Finding a crystal with a set net spin moment per atom among crystals of three elements

The question is which of 14 crystals of three elements has a net spin moment per atom of 3.447 μB, within 0.090 μB. I answer it by calculating the candidates one after another with PBEsol in VASP 6.6.1.

Here are the known values of the mean nearest-neighbour distance for the candidates, taken from earlier calculations.

| candidate | structure | mean nearest-neighbour distance (Å) |
|---|---|---|
| CrFe2B3 | Amm2 | 1.9574 |
| Co5Ni2Pt3 | P3m1 | 2.4725 |
| CrPdPt2 | P4/mmm | 2.7209 |
| Eu4Se3S | Pm-3m | 2.9522 |
| FeNi2Sb | Heusler | 2.5645 |
| EuZnGe | Immm | 2.6984 |
| Ca2RuO4 | Cmce | 2.0526 |
| ZnCr2Ni | P4/mmm | 2.4794 |
| VMnP2 | P-3m1 | 2.3063 |
| NbVO4 | Pmma | 1.8589 |
| GdAg3B | Pm-3m | 2.4068 |
| ZnNi3O4 | R-3m | 2.0798 |
| Co3Rh2Ir | Cm | 2.5239 |
| MnAlSn | P4/nmm | 2.6227 |

For crystals of three elements, the net spin moment per atom is mostly larger where the mean nearest-neighbour distance is larger, according to earlier results. This guided my choice.

1. I started with Co3Rh2Ir. Its net spin moment per atom comes out as 0.926 μB.
2. Since the result is too low, I moved to CrPdPt2, whose mean nearest-neighbour distance is larger at 2.7209 Å. The result is 0.645 μB.
3. For CrPdPt2 the value moved the wrong way, contrary to what the rule of thumb suggests. So the mean nearest-neighbour distance does not decide everything, and I carry on. Since the result is too low, I moved to Eu4Se3S, whose mean nearest-neighbour distance is larger at 2.9522 Å. The result is 3.468 μB.

This crystal meets the target of 3.447 μB, and I stopped the search here.